Here the question is which crystal among 12 crystals of two elements reaches a minimum optical phonon frequency of 45 cm⁻¹, within 7 cm⁻¹. We calculate the minimum optical phonon frequency candidate by candidate with r2SCAN in the unnamed code. For every candidate the volume per atom is known from earlier calculations, and the table below summarises these values.

| candidate | structure | volume per atom (Å³) |
|---|---|---|
| TiAl | P4/mmm | 16.06 |
| V2C | Fd-3m | 10.93 |
| SrF2 | fluorite | 16.18 |
| LaGa2 | I4_1/amd | 23.80 |
| GeO2 | P3_121 | 13.59 |
| Ag2O | Pn-3m | 17.94 |
| Si3Ge | P2/m | 20.73 |
| LiAu | NiAs type | 18.47 |
| Na3As | P6_3/mmc | 24.68 |
| IrRu5 | R32 | 13.61 |
| AlSb | R-3m | 22.58 |
| W2Mo3 | Fmmm | 15.76 |

Since earlier results for crystals of two elements show that those with a larger volume per atom mostly have a lower minimum optical phonon frequency, we let the volume per atom guide our choice. The calculation for W2Mo3, our first candidate, yields 88 cm⁻¹. Since we are above the target, the next candidate should have a larger volume per atom. We choose Ag2O, whose volume per atom is 17.94 Å³, and get 45 cm⁻¹. The search among the crystals is complete, since this one meets the target of 45 cm⁻¹.